We search 12 crystals that contain bromine for a maximum zone-centre phonon frequency without LO shift of 168.40 cm⁻¹, within 7.00 cm⁻¹, calculating one candidate at a time with LDA in VASP. Here is the volume per atom for each candidate, taken from earlier calculations.

```
candidate,structure,volume per atom (Å³)
CsPbIBr2,P4/mmm,41.420
Cs2SnI5Br,I4mm,38.961
Cd2AsBr,R3m,29.056
Cs2Pb2Br3Cl3,Cm,36.415
CsPbBr2Cl,P4/mmm,37.101
MoAsBr,R3m,19.265
Sr2IBr3,P-6m2,45.403
Mg4GeBr4,P-43m,28.127
Sr4GeBr4,P-43m,38.123
RbKIBr,R3m,38.401
Cs2Nb2I3Br3,Amm2,32.399
Cd2IBr3,P-6m2,34.157
```

Among crystals that contain bromine, a larger volume per atom mostly goes with a lower maximum zone-centre phonon frequency without LO shift, judging by earlier results. That guides our choice here.

We try RbKIBr first and find 130.43 cm⁻¹. That is too low, so we pick a crystal with a smaller volume per atom: Cd2IBr3, at 34.157 Å³, which gives 196.28 cm⁻¹. We take a linear estimate through the last two results: a volume per atom of about 35.954 Å³. The best match left is Cs2Pb2Br3Cl3, at 36.415 Å³, which gives 224.78 cm⁻¹. That goes against the rule of thumb: Cs2Pb2Br3Cl3 takes us away from the target. Clearly volume per atom isn't the whole story, so we continue. Since we're above the target, we try Sr4GeBr4, with its larger volume per atom of 38.123 Å³. It gives 163.61 cm⁻¹. This crystal meets 168.40 cm⁻¹, and we need to look no further.